Using VASP 6.6.1 with PBE+D3(BJ), candidates from 11 crystals that contain tantalum are calculated one by one until the formation energy matches -1.77 eV/atom within 0.02 eV/atom. Known from earlier calculations, the mean nearest-neighbour distance of each candidate is given in the following table.

| candidate | mean nearest-neighbour distance (Å) |
|---|---|
| TiTa2MoS8 (Pmm2) | 2.4341 |
| Ta2Mo2SeS7 (P3m1) | 2.4441 |
| TaW3Se4S4 (P-6m2) | 2.4865 |
| TaWSe2S2 (Pm) | 2.4765 |
| YTaCl8 (P2) | 2.3885 |
| LuTaSe2S2 (Pm) | 2.5231 |
| TaMo2SnSe8 (P-6m2) | 2.6069 |
| TaWS4 (P-3m1) | 2.4358 |
| TaAlSe2S2 (Pm) | 2.4535 |
| Hf3Ta2Te2Se8 (P3m1) | 2.6629 |
| TaMoSe4 (C2/m) | 2.5528 |

To pick the next candidate, we use a trend seen in earlier results for crystals that contain tantalum: a larger mean nearest-neighbour distance mostly comes with a higher formation energy.

We start with Hf3Ta2Te2Se8. Its formation energy comes out as -0.97 eV/atom. With the value above the target, TaAlSe2S2 is chosen for its smaller mean nearest-neighbour distance of 2.4535 Å. It yields -0.87 eV/atom. For TaAlSe2S2, the value moved the wrong way. The mean nearest-neighbour distance alone does not decide the outcome, so we keep going. With the value above the target, YTaCl8 is chosen for its smaller mean nearest-neighbour distance of 2.3885 Å. It yields -1.77 eV/atom. That is within the tolerance, so this crystal is the answer, found after three runs.